# Identifying a crystal with the target effective electron mass among crystals of space group Pm

Which of 14 crystals of space group Pm has an effective electron mass of 0.49 mₑ within 0.03 mₑ? The effective electron mass is calculated with PBEsol in SIESTA, one candidate at a time. From earlier calculations, the candidates have the following minimum direct gaps.

| candidate | minimum direct gap (eV) |
|---|---|
| Sr2SeSO6 | 3.406 |
| ScAlGa2N4 | 2.772 |
| ScAl2InN4 | 2.058 |
| Cu2SeC2SN2 | 2.212 |
| ZrZnAl2N4 | 2.606 |
| Mg3Cd5O8 | 0.315 |
| Pb8Te3Se3S2 | 0.800 |
| BaCdC2S2N2Cl2 | 2.572 |
| Zn3CdO4 | 0.386 |
| Sc3GaN4 | 1.403 |
| Mg2ZnCdO4 | 1.406 |
| Li4Hg2SiGeO8 | 2.026 |
| NaTlH2O2 | 2.278 |
| AlGa3SbAs3 | 0.322 |

The choice uses the trend found earlier for crystals of space group Pm: a larger minimum direct gap mostly comes with a larger effective electron mass.

For the first candidate, Sc3GaN4, the effective electron mass is 0.58 mₑ.

A smaller minimum direct gap should lower the result, so Pb8Te3Se3S2 (0.800 eV) is calculated next, giving 0.48 mₑ.

This is the crystal sought, and the search ends.